## Which of the crystals that contain indium has the required elastic constant C11

Using SevenNet at the SevenNet-l3i5 level, we looked for a crystal among 13 crystals that contain indium whose elastic constant C11 is 233.53 GPa, within 10.00 GPa, one calculation at a time.

Previous calculations provide the volume per atom for every candidate, listed below.

<table>
<tr><th>candidate</th><th>volume per atom (Å³)</th></tr>
<tr><td>V6InSn (Pm-3)</td><td>15.45</td></tr>
<tr><td>Ti3InN4 (Pm-3m)</td><td>10.51</td></tr>
<tr><td>ScGa2InSe6 (P-3m1)</td><td>26.21</td></tr>
<tr><td>InAgO (P4/mmm)</td><td>17.37</td></tr>
<tr><td>MgGa3InCdO8 (R3m)</td><td>12.02</td></tr>
<tr><td>Ga2InP3 (P6_3mc)</td><td>22.74</td></tr>
<tr><td>AlInCu2S4 (P-3m1)</td><td>21.13</td></tr>
<tr><td>AlGa4InN6 (P3m1)</td><td>12.23</td></tr>
<tr><td>YGaIn2N4 (I-4)</td><td>15.45</td></tr>
<tr><td>RbIn6Ag4 (P-6m2)</td><td>25.42</td></tr>
<tr><td>AlInMo6 (Pm-3)</td><td>16.06</td></tr>
<tr><td>ZnIn2SnO6 (R-3)</td><td>12.94</td></tr>
<tr><td>ScInO3 (R-3c)</td><td>12.76</td></tr>
</table>

Going by earlier results for crystals that contain indium, candidates with a larger volume per atom should mostly have a lower elastic constant C11, so the choice is made on that basis. The first candidate is AlGa4InN6, with an elastic constant C11 of 286.04 GPa. That is too high, so next is a crystal with a larger volume per atom: V6InSn, at 15.45 Å³. It gives 207.05 GPa. Too low. A smaller volume per atom should help, so ZnIn2SnO6 (12.94 Å³) comes next, giving 227.49 GPa. So this is the one, and the search is complete after three runs.